**Finding the pressure that gives ZrSnS4 (P2/m) a target density**

The goal is a density of 4.443 g/cm³, within 0.010 g/cm³, for ZrSnS4 (P2/m), and the setting we vary is the pressure. All runs use PBE+D3(BJ) in GPAW. The calculations can only be carried out at 0, 0.5, 1, 1.5 and 2 GPa, so the answer has to come from among these settings.

The search begins at 0 GPa, where the value is 4.223 g/cm³. Our current value is too low. Physics points the way here: pressure raises the density. Following that, we moved to 0.5 GPa and obtained 4.285 g/cm³.

The linear estimate from the last two runs is about 1.77 GPa. The closest setting we can use is 2 GPa, which yields 4.440 g/cm³. That is close enough to the target of 4.443 g/cm³, and no further runs are needed.